This section searches 14 crystals that contain tantalum for one with a band gap of 1.85 eV. A deviation of 0.10 eV is allowed. Each candidate is calculated separately with LDA in Quantum ESPRESSO. Before these calculations, all structures were relaxed with PBE. The table below shows the known mean atomic mass of each candidate.

```
candidate,structure,mean atomic mass (u)
TaCu3SeS3,R3m,68.34
Li2TaNbO6,Cm,38.37
TaNbCu2S6,Pmc2_1,59.33
TaCu3S4,P-43m,62.48
TaVO4,Cmmm,49.31
Li2TaNbO6,R3,38.37
K2TaNbO6,R3m,44.80
Y2TaSbO8,P2,50.71
Sr2TaGaO6,I4/m,52.19
TaC,rock salt,96.48
TaCu3Se3S,R3m,80.07
HfTaN2,P-6m2,96.86
TaVO5,C2/m,44.56
Ba2ScTaO6,Amm2,59.66
```

Earlier results for crystals that contain tantalum show a trend. Those with a higher mean atomic mass mostly have a smaller band gap. We use this to guide the choice.

The first candidate is TaCu3Se3S. Its band gap comes out as 1.58 eV. The result falls short of the target. The next crystal needs a lower mean atomic mass. TaCu3SeS3 fits this with 68.34 u. Its result is 1.75 eV. The result lies within the tolerance. This crystal is the answer, found after two runs.